### Selecting from crystals of the CdI2 type by shear modulus

Which of 13 crystals of the CdI2 type has a shear modulus of 64.6 GPa, within 0.7 GPa? We calculate the shear modulus one candidate at a time with PET-OMat-S+D3(BJ) in UPET 0.3.1. Here is the mean nearest-neighbour distance of each candidate, as found in earlier calculations.

| candidate | mean nearest-neighbour distance (Å) |
|---|---|
| SnSe2 | 2.7327 |
| ZrS2 | 2.5574 |
| VBr2 | 2.6209 |
| SiO2 | 1.8023 |
| SnS2 | 2.5825 |
| HfSe2 | 2.6683 |
| ZrSe2 | 2.6871 |
| SiSe2 | 2.4655 |
| MgCl2 | 2.5026 |
| MgI2 | 2.9105 |
| MgBr2 | 2.6728 |
| SiS2 | 2.2996 |
| HfS2 | 2.5372 |

Among crystals of the CdI2 type, a larger mean nearest-neighbour distance has mostly gone with a lower shear modulus in earlier results, which helps us decide what to try.

1. For HfS2, the first candidate, we obtain 29.2 GPa.
2. The value falls short, so we look for a smaller mean nearest-neighbour distance. SiO2 has 1.8023 Å and gives 64.9 GPa.

That meets the target of 64.6 GPa, and this crystal is the one we were after.